**Worked example: searching films that contain zinc for a target ionisation energy**

Let us find, among 17 films that contain zinc, one whose ionisation energy is 5.322 eV within 0.060 eV. We calculate the candidates one by one with PBE in VASP 6.6.1. We start from the band gap of the candidates, which earlier calculations provide:

| candidate | crystal structure | film | band gap (eV) |
|---|---|---|---|
| Zn4CdS5(100) | I-4m2 | 7.8 Å | 2.1 |
| ZnHg2SeS2(11-20) | P3m1 | 4.2 Å | 1.6 |
| LaZnSbO(100) | P4/nmm | 8.5 Å | 0.5 |
| Ca2Zn2SeS3(11-20) | P3m1 | 8.3 Å | 2.4 |
| Mg2ZnCdO4(11-20) | P3m1 | 5.0 Å | 1.7 |
| Mg2ZnHgTe4(11-20) | R3m | 11.4 Å | 1.4 |
| MgZnCdO3(001) | – | 9 Å, Cd at the surface | 0.2 |
| MgZnO2(010) | C2/m | 7.6 Å | 0.8 |
| ZnGeAs2(110) | I-42d | 4.1 Å | 1.0 |
| ZnCdO2(010) | Pmc2_1 | 12.1 Å | 0.5 |
| ZnBe3TeSe2S(010) | Cm | 11.4 Å | 1.7 |
| Zn2CdS3(100) | I-4m2 | 5.9 Å | 2.0 |
| ZnSO4(100) | I-4 | 5.0 Å | 4.2 |
| ZnBeSe2(110) | I-42d | 5.8 Å | 2.2 |
| Zn5TeSe2S2(11-20) | R3m | 8.1 Å | 1.8 |
| ZnPtAs2(11-20) | R3m | 4.1 Å | 0.6 |
| ZnCdSe2(11-20) | R3m | 4.2 Å | 2.1 |

To choose the next candidate, we use a trend from earlier results for films that contain zinc: where the band gap is larger, the ionisation energy is mostly higher too. First up is ZnPtAs2(11-20), with a result of 4.854 eV. Since the result is too low, MgZnO2(010) comes next. Its band gap of 0.8 eV is larger. The calculation gives 4.819 eV. The value for MgZnO2(010) went the wrong way. This shows that the band gap is only a rough guide. Being below the target, the result points to a larger band gap. For Mg2ZnHgTe4(11-20) (band gap 1.4 eV), the calculation gave 5.328 eV. This crystal meets the target, and we have found it after three runs.